The target is a minimum optical phonon frequency of 100.83 cm⁻¹ for ReW (Cmmm), with a tolerance of 2.00 cm⁻¹. The biaxial strain in the (100) plane is varied between runs, each calculated with EAM in LAMMPS. At settings other than -2, -1, 0, +1 and +2 %, no runs could be done.

The calculation at 0 % serves as a starting point and gives 112.93 cm⁻¹. The value lies above the target. To establish the direction of change, a further run is made at +1 %, which yields 101.10 cm⁻¹. Since this value satisfies the tolerance, the search terminates after two runs.